We have 14 crystals of space group P2 and want one with a minimum optical phonon frequency of 90.4 cm⁻¹, within 5.0 cm⁻¹. The minimum optical phonon frequency is calculated for one candidate at a time, with PET-OMAD-S using UPET. The mean atomic mass is already known for every candidate and is listed in the table below.

\begin{tabular}{lr}
\hline
candidate & mean atomic mass (u) \\
\hline
ZnCdW2O8 & 56.12 \\
ZrTaVSi6 & 54.63 \\
Hf3WSi5Ge3 & 89.80 \\
ZrTaMoSi6 & 59.63 \\
In7Cu2Ag2Au & 111.96 \\
TaVAl2O8 & 34.49 \\
WMoSi4 & 65.36 \\
ZrTiTaSi6 & 54.28 \\
TaAl2SbO8 & 40.39 \\
ZnHg5SeS5 & 108.97 \\
ZnCuW2O8 & 52.05 \\
ZrTiWSi6 & 54.60 \\
MgZnW2O8 & 48.78 \\
TiVWSi6 & 50.13 \\
\hline
\end{tabular}

Earlier results for crystals of space group P2 show that those with a higher mean atomic mass mostly have a lower minimum optical phonon frequency, and this guides the choice of candidates.

Our first choice is ZnCdW2O8, and its minimum optical phonon frequency turns out to be 70.8 cm⁻¹. That is too low, so the next candidate should have a lower mean atomic mass: TaAl2SbO8, at 40.39 u. It gives 142.6 cm⁻¹. Joining the last two results with a straight line points to a mean atomic mass near 51.83 u. The closest remaining candidate is ZnCuW2O8, at 52.05 u, which yields 88.1 cm⁻¹. Since the result lies within the tolerance of the target, this is the crystal we were searching for.